The task is to find the pressure at which PbTiO3 (cubic perovskite) has a density of 8.38 g/cm³, to within 0.02 g/cm³. The answer is sought through PBE calculations in VASP. The available runs are limited to the settings 0, 2.5, 5 and 7.5 GPa.

A first run at 2.5 GPa gives 8.16 g/cm³.

It is known that pressure raises the density. With the current value too low, the appropriate next setting is therefore 7.5 GPa, giving 8.38 g/cm³.

That result lies within the tolerance, and the search is complete.